At which strain along [001] under uniaxial stress does the density of ZrN (rock salt) reach 7.325 g/cm³? A deviation of 0.006 g/cm³ is allowed. The runs use PBEsol in VASP. The settings at which a calculation may be performed are restricted to 0, +0.75, +1.5 and +2.25 %.

The first result is 7.399 g/cm³. It comes from the run at 0 %. So far the result was too high. It is known that stretching a crystal usually lowers its density. That pointed to +1.5 % as the next setting. The run gave 7.324 g/cm³.

The target is 7.325 g/cm³, and this is within the tolerance. We stop here. For exactly 7.325 g/cm³, interpolation between the runs gives about +1.480 %.